For Ba2ZrTiO6 (P4/mmm), the strain along [010] under uniaxial stress is adjusted until the calculated band gap lies within 0.01 eV of 3.70 eV. All runs use HSEsol in the unnamed code. The geometries were taken from a prior relaxation with PBEsol. The set of permitted settings is restricted to 0, +1, +2 and +3 %.

The search begins at 0 %, where the value obtained is 3.75 eV. An extreme setting was used first and gave a value above the target. The search is thus confined to the settings on the opposite side, of which +2 % is taken next. It yields 3.65 eV. Assuming a straight line through the last two results, the target lies near +1.0 %. The run is made at the closest available setting, +1 %, and gives 3.70 eV. With this result the target of 3.70 eV is reached within the tolerance, and the search stops.